Which of 13 crystals that contain cobalt reaches a density of states near the Fermi level of 2.022 states/eV per atom, within 0.060 states/eV per atom? To answer this, the density of states near the Fermi level is calculated with PBE in CP2K, one candidate after another. Before these calculations were carried out, the crystal structures had been relaxed with a different method, PBEsol. The mean atomic mass of each candidate is already known and is listed in the table below.

```
candidate      structure  mean atomic mass (u)
Al2CoIr             Pmma                    76
TiAlCoIr            P4mm                    82
CoIr                P3m1                   126
TaCo2        cubic Laves                   100
HfCo2Si2          I4/mmm                    71
CoPtW6            P4/mmm                   170
CoPd                R-3m                    83
MnAl5Co2Ni2       P4/mmm                    43
CoNi3Si2Ge2           Pm                    55
TiAlCoCu            P4mm                    49
NbAlCoRu            P4mm                    70
NbCo4Mo            F-43m                    71
CoRu7             P4/mmm                    96
```

The choice of candidates is guided by earlier results for crystals that contain cobalt, in which the density of states near the Fermi level is mostly higher where the mean atomic mass is higher.

The first crystal calculated is TaCo2, which gives 1.332 states/eV per atom.

The result lies below the target, so the next candidate should have a higher mean atomic mass. This is CoIr, whose mean atomic mass is 126 u, and it yields 2.046 states/eV per atom.

With this result, the crystal in question is identified as the one that was sought, after two runs in total.